Search over strain along [010] under uniaxial stress for a target mean nearest-neighbour distance in Fe2CoNiPd2 (Amm2)

At which strain along [010] under uniaxial stress does the mean nearest-neighbour distance of Fe2CoNiPd2 (Amm2) come to 2.5612 Å, to within 0.0020 Å? Calculations with EAM in LAMMPS are used to answer this. Calculations are available only at the following settings: -1.5, 0, +1.5 and +3 %.

Starting at −1.5 %, the value obtained is 2.5814 Å. At the extreme setting used first, the value was too high. This leaves only the settings on one side to be tried. The run at 0 % gives 2.5755 Å. The straight line defined by the last two runs meets the target at approximately +3.6 %. The next run is therefore made at +3 %, the nearest available setting, giving 2.5450 Å. A straight line through the last two runs reaches the target at about +1.4 %. The nearest available setting is +1.5 %, which gives 2.5602 Å. This value meets the target of 2.5612 Å within the tolerance, which concludes the search.